The aim was to find the biaxial strain in the (0001) plane at which the in-plane stress of LaCuO2 (R-3m) reached -2.156 GPa, within 0.400 GPa. This was answered with r2SCAN calculations in the unnamed plane-wave code. Only the settings -2.4, -1.2, +1.2 and +2.4 % were available for the runs.

The first run, at +2.4 %, gave 3.863 GPa.

With the value so far too high, the search moved to the side indicated by the physics, because more stretching needs more tensile stress. The run at -1.2 % gave -2.110 GPa. With this the target was reached within the tolerance. The search took two runs in total.